Calculations with PBE in VASP serve to locate the biaxial strain in the (0001) plane at which SiO2 (P3_121) reaches a minimum direct gap of 5.91 eV, within 0.01 eV. Runs are possible at 0, +1.5, +3 and +4.5 % only, so the answer has to be one of these settings.

With the setting at 0 %, the first result is 5.97 eV. Starting at the edge of the range produced a result that was too high. The search therefore continues on the one remaining side with +1.5 %, for which the calculation gives 5.91 eV. This is within the tolerance, and the search ends after two runs.